**Candidates among crystals of space group P-3m1 that contain palladium for a specified density of states near the Fermi level**

Which of 11 crystals of space group P-3m1 that contain palladium has a density of states near the Fermi level of 1.642 states/eV per atom, within 0.040 states/eV per atom? I calculate the density of states near the Fermi level one candidate at a time with PBEsol in VASP. I start from the volumes per atom of the candidates, which earlier calculations provide:

```
candidate   volume per atom (Å³)
NiAg2PdSn4                  20.1
Ni2Pd                       12.0
PdRu                        13.9
In2NiPdSn4                  22.6
PdPtTe2                     21.2
InAuPd2                     16.7
NiCu2PdSn4                  18.2
Al3Pd2                      15.8
Fe2Pd                       12.7
NiAu2PdSn4                  20.0
Co3Pd2                      12.2
```

I rely on a trend from earlier results for crystals of space group P-3m1 that contain palladium: those whose volume per atom is larger mostly have a density of states near the Fermi level that is lower.

The search begins with Fe2Pd, with a density of states near the Fermi level of 1.085 states/eV per atom.

Since the value falls short, I move to a smaller volume per atom and choose Ni2Pd (12.0 Å³). The result is 1.669 states/eV per atom.

It matches the target of 1.642 states/eV per atom, and I stop after two runs.